Among 12 films with (001) faces, I searched for one with an electron affinity within 0.20 eV of 3.06 eV, calculating the candidates one at a time with PBEsol in GPAW. The following table shows, for every candidate, the mean nearest-neighbour distance known from earlier calculations.

```
candidate	crystal structure	film	mean nearest-neighbour distance (Å)
CsBSe3(001)	P2_1/c	11.8 Å	2.3386
RbK2Br3(001)	–	10 Å, K at the surface	3.3163
Na4SnS4(001)	P-42_1c	3.5 Å	2.5630
Ti3S2O4(001)	–	7 Å, S at the surface	2.0127
GeO2(001)	rutile	7.2 Å	1.8409
SiGeO4(001)	P-42_1m	11.1 Å	1.8052
CsI(001)	rock salt	3.8 Å	3.8223
RbF(001)	rock salt	16.8 Å	2.7790
MgTa2O6(001)	P4_2/mnm	9.2 Å	1.8877
InS(001)	Pnnm	7.9 Å	2.5302
Ti3Se2O4(001)	–	7 Å, Se at the surface	2.0375
SnO2(001)	rutile	8.0 Å	2.0028
```

I relied on a trend seen in earlier results for films with (001) faces: where the mean nearest-neighbour distance is larger, the electron affinity mostly falls.

For the first candidate, RbF(001), the electron affinity is 0.72 eV. Since the result is too low, the next candidate has a smaller mean nearest-neighbour distance. I chose Ti3S2O4(001) (2.0127 Å), which gives 5.82 eV. A straight line through the last two results puts the target at a mean nearest-neighbour distance of about 2.4274 Å. Of the remaining candidates, CsBSe3(001) comes nearest, at 2.3386 Å. It gives 3.10 eV. So this is the crystal that the search was meant to find, reached after three runs.